Using PET-OMAD-S in UPET 0.3.1, we searched for the strain along [0001] under uniaxial stress at which W2Si3C5 (R3m) has a transverse strain of 0.6 %, within 0.1 %. Only -2, -1, +1 and +2 % are available as settings for the runs.

A first calculation at +1 % yields -0.3 %.
It is known that a crystal that is stretched in one direction usually shrinks across it. The result so far was too low, so the next setting was -2 %. This gave 0.6 %.
This lies within the tolerance, which ends the search after two runs.